Goal: a density of 4.27 g/cm³ for NaSb (P2_1/c), within 0.01 g/cm³, set by biaxial strain in the (100) plane. All runs are PBEsol calculations in the unnamed plane-wave code. Runs are possible only at -2.4, -1.6, -0.8 and 0 %.

Starting at 0 % gives 4.13 g/cm³. Stretching a crystal usually lowers its density. As the value is too low, −1.6 % is the next setting to try. It gives 4.22 g/cm³. A linear estimate from the last two runs puts the target at about −2.49 %. The run at −2.4 %, the closest setting, gives 4.27 g/cm³. That meets the target within the tolerance. The search stops here after three runs.